**Adjusting pressure to bring TaSbO5 (I4mm) to a target lattice parameter a**

Question: at which pressure does the lattice parameter a of TaSbO5 (I4mm) reach 5.3291 Å, within 0.0009 Å? I answer it with PET-OMat-S calculations in UPET. The settings available to me are 0, 1.5, 3 and 4.5 GPa, and no others.

Starting point: 0 GPa, giving 5.3361 Å. The last result is too high, and pressure usually shortens the lattice parameters. I therefore chose 3 GPa as the next setting. Result: 5.3239 Å.

The linear estimate from the last two runs is about 1.7 GPa. Nearest setting available: 1.5 GPa. Result: 5.3289 Å. That is within the tolerance, so I stop here after three runs.